Looking among crystals of two elements for one with a given minimum direct gap

The question is which of 9 crystals of two elements has a minimum direct gap of 5.208 eV, within 0.200 eV. The minimum direct gap is calculated for one candidate at a time with LDA in Elk 10.4.9. The crystal structures were relaxed beforehand with PBE. The mean atomic mass is already known for every candidate and is listed below.

```
candidate     structure  mean atomic mass (u)
AlP            wurtzite                  29.0
SiO2              I-42d                  20.0
Na2S       antifluorite                  26.0
AlF3               R-3c                  21.0
TlBr          rock salt                 142.1
ZnS            wurtzite                  48.7
CaF2           fluorite                  26.0
SiGe               R-3m                  50.4
Li2O       antifluorite                  10.0
```

Among crystals of two elements, earlier results indicate that a higher mean atomic mass usually goes with a smaller minimum direct gap. That trend is used to guide the search.

The search begins with Na2S, for which the minimum direct gap is 2.219 eV.

The result is too low, so a crystal whose mean atomic mass is lower comes next. That is Li2O (10.0 u), which gives 5.194 eV.

That matches the target of 5.208 eV, and the search ends after two runs.